This section follows a search for the thickness of a film with (0001) faces that gives MgSnO3 (R-3) an electron affinity of 3.349 eV, within 0.030 eV, the electron affinity being calculated with revPBE+D3(BJ) in CP2K 2026.2. All structures had first been relaxed with PBEsol, and the present calculations were carried out on these relaxed structures. At our disposal are runs at the settings 4.7, 9.4, 14.1 and 18.8 Å and at no others, and it is within this set that the answer has to be found.

The first run, at 4.7 Å, gives 2.459 eV.
The search began at an end of the available settings, where the result proved too low. With every remaining option on the opposite side, the natural next step was 14.1 Å, and it produced 3.278 eV.
The last step went the right way but not far enough, so the next run goes further, to 18.8 Å. It gives 3.341 eV.
This lies within the tolerance, and the search ends here.